Finding a crystal with a wanted minimum direct gap among crystals of space group P3_121

The question here is which of 10 crystals of space group P3_121 has a minimum direct gap of 4.4 eV, within 0.2 eV. We calculate the minimum direct gap one candidate at a time, with HSE06@PBE in GPAW. We started from structures that had been relaxed with r2SCAN.

The following table gives the mean atomic mass of each candidate, known before the search starts.

```
candidate  mean atomic mass (u)
CdF2                       50.1
AlSbO4                     35.5
AlAsO4                     27.7
B2O3                       13.9
BAsO4                      25.0
ZrO2                       41.1
AlNO4                      17.5
BSbO4                      32.8
HgS                       116.3
Se                         79.0
```

For crystals of space group P3_121, earlier calculations suggest that as mean atomic mass rises, minimum direct gap tends to fall. The choice of the next candidate follows this trend. Our first calculation is for Se, with a result of 1.9 eV. The result is below the target. Next is ZrO2, whose mean atomic mass is lower at 41.1 u, and it comes out at 6.2 eV. A straight line through the last two results puts the target at a mean atomic mass of about 57.0 u. Of the candidates left, CdF2 comes nearest with 50.1 u, and it gives 4.3 eV. This crystal meets the target within the tolerance. The search took three runs in total.